This brief records a search among 11 crystals that contain lead for a maximum zone-centre phonon frequency without LO shift of 1533.00 cm⁻¹ (tolerance 60.00 cm⁻¹). Each candidate is calculated in turn with UPET at the PET-OMat-S level. The mean atomic mass of each candidate is already known and is listed below.

| candidate | structure | mean atomic mass (u) |
|---|---|---|
| Si3Pb5C4 | Pm | 97.4 |
| CrPbO4 | Cmmm | 53.9 |
| LiTiPbH6 | F-43m | 29.8 |
| Pb4TeSeS2 | Cmmm | 137.4 |
| Ge7Pb | Pmm2 | 89.5 |
| NiPb2 | Pnnm | 157.7 |
| Si4PbC5 | R3m | 38.0 |
| SiPb3 | P6_3mc | 162.4 |
| Cs4SnPbSe6 | Cm | 110.9 |
| CaZrSi2Pb2 | Imm2 | 100.3 |
| Ni3Pt3Pb2 | P-4m2 | 147.0 |

In earlier results for crystals that contain lead, the mean atomic mass and the maximum zone-centre phonon frequency without LO shift mostly move in opposite directions, so that a higher mean atomic mass tends to accompany a lower maximum zone-centre phonon frequency without LO shift. This informs the choice of candidate. The first candidate is Cs4SnPbSe6, with a maximum zone-centre phonon frequency without LO shift of 246.66 cm⁻¹. The result is too low, so a crystal with a lower mean atomic mass is taken next: LiTiPbH6, with a mean atomic mass of 29.8 u. It gives 1562.09 cm⁻¹. With this result inside the tolerance, the crystal is identified and the search stops.